Goal: among 13 crystals that contain tungsten, find one with a formation energy of 0.44 eV/atom within 0.10 eV/atom. Each candidate is calculated in turn with r2SCAN using VASP 6.6.1. Each candidate's volume per atom, known from earlier calculations, is shown in the table.

| candidate | volume per atom (Å³) |
|---|---|
| TlW2BiO6 (Pmm2) | 13.216 |
| ZnWO4 (P2/c) | 11.031 |
| In3W (Fm-3m) | 21.025 |
| ZrNbW2C4 (C2/m) | 11.195 |
| VWSi4 (I4_1/amd) | 13.044 |
| NbPdW2Si5 (Cm) | 14.260 |
| HfTa2W2C5 (C2/m) | 11.079 |
| Li2ZrWO6 (R3) | 10.738 |
| NbW (P3m1) | 17.406 |
| TaW5N6 (Pm) | 10.345 |
| WMo2N3 (C2/m) | 10.040 |
| HfW2Si3Ge3 (I4mm) | 15.004 |
| VWSi2Ge2 (P4/mmm) | 13.863 |

Earlier results for crystals that contain tungsten show that those with a larger volume per atom mostly have a higher formation energy. This guides the choice.

The first candidate is TlW2BiO6, and its formation energy comes out as -1.53 eV/atom. That is too low, so a crystal with a larger volume per atom is next: In3W, whose volume per atom is 21.025 Å³. It gives 0.93 eV/atom. Since the result exceeds the target, NbW follows, with a smaller volume per atom of 17.406 Å³, and yields 0.38 eV/atom. This crystal is the one sought, matching 0.44 eV/atom. The search ends after three runs.